Here we have 11 films that contain oxygen, and we want the one whose electron affinity is 3.7 eV, give or take 0.2 eV. The electron affinity of each candidate gets calculated with LDA in VASP, one after the other. Before any of these calculations, the crystal structures had been relaxed with r2SCAN, which is another method. The table below lists the band gap of each candidate, known from earlier calculations.

| candidate | crystal structure | film | band gap (eV) |
|---|---|---|---|
| HfSnO4(100) | Cmmm | 13.5 Å | 1.43 |
| HfSiO4(110) | I4_1/amd | 9.3 Å | 4.37 |
| Al2O3(11-20) | R3m | 9.0 Å | 3.36 |
| MgSb2O6(100) | P4_2/mnm | 7.1 Å | 1.83 |
| BaWO4(001) | I4_1/a | 6.3 Å | 4.51 |
| YAsO4(110) | I4_1/amd | 10.0 Å | 3.51 |
| V2O5(010) | Pmmn | 5.8 Å | 1.41 |
| Y2Si2O7(010) | P2_1/c | 5.4 Å | 3.55 |
| HfO2(001) | P2_1/c | 5.2 Å | 4.14 |
| MgV2O6(010) | C2/m | 6.9 Å | 2.63 |
| NaBrO3(001) | P2_13 | 13.3 Å | 4.43 |

So for films that contain oxygen, earlier results say the band gap and the electron affinity mostly move in opposite directions. A larger band gap tends to mean a smaller electron affinity, and we pick on that basis.

The search opens with NaBrO3(001), with an electron affinity of 2.6 eV. This undershoots. The search turns to Y2Si2O7(010), whose band gap is smaller at 3.55 eV. The result is 2.9 eV. Below the target. Next is Al2O3(11-20), whose band gap is smaller at 3.36 eV, giving 3.6 eV. This is the crystal that meets 3.7 eV, and we stop.